Among 13 crystals of two elements, we look for one with a density of 8.5 g/cm³, to within 0.3 g/cm³. Candidates are calculated one after another with PW91 in Quantum ESPRESSO. Each candidate comes with its mean atomic mass, which is already known:

| candidate | structure | mean atomic mass (u) |
|---|---|---|
| CoSi2 | fluorite | 38.37 |
| AlN | wurtzite | 20.49 |
| LiMg2 | P6_3/mmc | 18.52 |
| HfN | WC type | 96.25 |
| BaAs2 | P6/mmm | 95.72 |
| Pd3Sn | Cu3Au type | 109.49 |
| TaAs | P-62m | 127.94 |
| ZnS | zinc blende | 48.72 |
| LaRu2 | P6/mmm | 113.68 |
| CdSe | zinc blende | 95.69 |
| ZrO2 | P4_2/nmc | 41.07 |
| TiO2 | P4_2/mnm | 26.62 |
| LaPd2 | P6/mmm | 117.25 |

Guide for the search: in earlier results for crystals of two elements, a higher mean atomic mass mostly came with a higher density. For the first candidate, BaAs2, the result is 5.5 g/cm³. Too low, so we move to a higher mean atomic mass. For TaAs, with 127.94 u, the result is 10.5 g/cm³. Joining the last two results by a straight line gives a mean atomic mass of about 115.05 u. Among those left, LaRu2, at 113.68 u, is nearest. Its result is 8.3 g/cm³. The match is within the tolerance, so the search over crystals is complete.